The search covers 8 crystals of two elements. Minimum direct gap is calculated successively with PBE+D3(BJ) in VASP until a value within 0.1 eV of 0.7 eV is found.

Table: formation energy per candidate, from earlier calculations.

```json
[
  {"candidate": "ZnSe (zinc blende)", "formation energy (eV/atom)": -0.66},
  {"candidate": "ZnO (zinc blende)", "formation energy (eV/atom)": -1.44},
  {"candidate": "BiSe2 (C2/m)", "formation energy (eV/atom)": -0.31},
  {"candidate": "Bi2Te3 (R-3m)", "formation energy (eV/atom)": -0.23},
  {"candidate": "CrO3 (Ama2)", "formation energy (eV/atom)": -1.64},
  {"candidate": "SiO2 (P6_222)", "formation energy (eV/atom)": -2.82},
  {"candidate": "GeO2 (I4/m)", "formation energy (eV/atom)": -1.65},
  {"candidate": "SnO (Cmc2_1)", "formation energy (eV/atom)": -1.24}
]
```

The choice of the next candidate follows a trend seen in earlier results for crystals of two elements: a higher formation energy mostly comes with a smaller minimum direct gap.

First calculated: ZnSe, with a minimum direct gap of 1.3 eV. Too high. Next candidate with a higher formation energy: BiSe2 (−0.31 eV/atom), result 0.7 eV. The crystal sought has been found, after two runs.